**Matching a wanted electron affinity within films that contain zinc**

Candidates: 10 films that contain zinc. Target electron affinity: 3.9 eV, within 0.1 eV. Method: PBE in Quantum ESPRESSO 7.5, one candidate at a time. Earlier calculations give the band gap of each candidate:

| candidate | crystal structure | film | band gap (eV) |
|---|---|---|---|
| ZnCd3Te2Se2(010) | Cm | 11.1 Å | 1.3 |
| ZnGeN2(11-20) | R3m | 9.7 Å | 0.3 |
| ZnSnN2(11-20) | R3m | 3.4 Å | 1.0 |
| ZnBeSe2(110) | I-42d | 7.8 Å | 2.7 |
| ZnTe(110) | zinc blende | 19.7 Å | 1.4 |
| Zn3Cd2Te3Se2(11-20) | R3m | 4.4 Å | 2.1 |
| ZnSe2(110) | Pa-3 | 4.5 Å | 1.1 |
| Zn5Se4S(11-20) | R3m | 8.0 Å | 1.9 |
| Zn3Cd2TeS4(11-20) | R3m | 8.1 Å | 1.5 |
| ZnHg4Te5(100) | I-4m2 | 9.3 Å | 0.7 |

The choice is guided by earlier results for films that contain zinc. There, a larger band gap usually means a smaller electron affinity.

Candidate one is ZnHg4Te5(100). Result: 4.3 eV. The value lies above the target. A candidate with a larger band gap is needed. ZnCd3Te2Se2(010), at 1.3 eV, gives 4.2 eV. That is too high. The next candidate has a larger band gap: Zn3Cd2TeS4(11-20), at 1.5 eV. It gives 4.0 eV. This is the crystal sought. The search ends after three runs.